### Adjusting the pressure to reach a set band gap in H9C14NO (P2_1/c)

We sought the pressure at which the band gap of H9C14NO (P2_1/c) reaches 0.424 eV to within 0.020 eV, using r2SCAN+D4 calculations in the unnamed code. Runs are available at 0, 1.5, 3 and 4.5 GPa and at no other settings.

The search started at 0 GPa, where the value obtained was 0.632 eV. An extreme setting was used for the first run, and its value exceeded the target. The remaining candidates therefore all lay to one side of it. Moving to 3 GPa gave 0.277 eV. From a linear estimate through the last two runs, the target should be reached at roughly 1.8 GPa. At 1.5 GPa, the closest accessible setting, the value was 0.421 eV. The result is within the tolerance, and no further runs were needed. In total the search took three runs.

For reference, the runs described above are summarised below in chronological order.

| pressure (GPa) | band gap (eV) |
|---|---|
| 0 | 0.632 |
| 3 | 0.277 |
| 1.5 | 0.421 |